Locating a wanted change in volume per atom among selenium-doped crystals

Here the question is which of 9 selenium-doped crystals reaches a change in volume per atom of 1.33 %, within 0.20 %. We answer it by calculating one candidate after another with r2SCAN in the unnamed code. Previous calculations fix the distance to the site's neighbours of every candidate. The table below gathers these results.

| candidate | crystal structure | defect | mean distance to neighbours (Å) |
|---|---|---|---|
| Ba2LaRuO6 | R-3 | Se-doped, cell of 30 atoms | 2.4724 |
| Sr3Ti2O7 | I4/mmm | Se-doped, cell of 48 atoms | 2.4102 |
| MgO | rock salt | Se-doped, cell of 54 atoms | 2.2908 |
| SiO2 | P4_2/mnm | Se-doped, cell of 24 atoms | 1.9615 |
| GaP | wurtzite | Se-doped, cell of 48 atoms | 2.5859 |
| In2AsP | Pmn2_1 | Se-doped, cell of 32 atoms | 2.7438 |
| Ti2InN | P6_3/mmc | Se-doped, cell of 32 atoms | 2.3684 |
| BN | wurtzite | Se-doped, cell of 48 atoms | 1.9779 |
| Zn3P2 | P4_2/nmc | Se-doped, cell of 40 atoms | 2.4730 |

Earlier results indicate that, within selenium-doped crystals, the change in volume per atom is mostly smaller where the distance to the site's neighbours is larger. This trend guides the selection. We begin with Se-doped SiO2 and obtain 5.96 %. That is too high, so the next candidate has a larger distance to the site's neighbours: Se-doped GaP, at 2.5859 Å. It gives 1.24 %. With this result, the search has found the crystal it looks for.